At what strain along [0001] under uniaxial stress does the mean nearest-neighbour distance of GaInP2 (P3m1) reach 2.4307 Å, to within 0.0010 Å? We answer this with calculations using PET-OMat-S+D3(BJ) in UPET 0.3.1. Calculations can only be run at the following settings: -1.6, -0.8, 0, +0.8 and +1.6 %.

Starting at 0 %, we obtain 2.4244 Å.

The current value is too low, and stretching a crystal usually moves its atoms apart. This points towards +1.6 %, where the result is 2.4367 Å.

From a straight line through the two most recent points, the target lies near +0.82 %. At +0.8 %, the nearest available setting, the result is 2.4305 Å.

This is within the tolerance, so the search stops here.